To see where the width of the top valence band of CsPbBr3 (cubic perovskite) comes to 2.58 eV within 0.03 eV, I varied the isotropic strain and calculated each case with PBEsol in the unnamed plane-wave code. Of all the settings, only -3, -2.4, -1.8, -1.2, -0.6 and 0 % are open to me for runs.

The first calculation was at 0 %. It came out at 2.07 eV.

The value from my first run was too low, and that run had used the last setting available in that direction. That left one side only, so I tried -1.2 % and got 2.32 eV.

A straight line through the last two runs reaches the target at about -2.45 %. The nearest setting I could use was -2.4 %, and it gave 2.58 eV.

That falls within the tolerance, so I did not need further runs. It took three runs in all.